**Finding the biaxial strain in the (100) plane that gives ScAlGa2O6 (P1) a wanted band gap**

For ScAlGa2O6 (P1), the band gap is to be brought to 2.910 eV, within 0.006 eV, by choosing the biaxial strain in the (100) plane. Calculations with LDA in CP2K 2026.2 at different settings settle the question. Before these calculations, the structures were relaxed with PBEsol, which is not the method used for the values themselves. Calculations are available only at 0, +0.5, +1 and +1.5 %, so the answer has to be chosen from among these settings.

At +1 %, the first run gives a value of 2.874 eV. The value is below the target, but one run alone does not show the direction, so we try +1.5 % next and obtain 2.835 eV. The linear estimate from the last two runs is about +0.54 %, so the next run is at the nearest available setting, +0.5 %. It gives 2.913 eV. With this result inside the tolerance, the search is finished.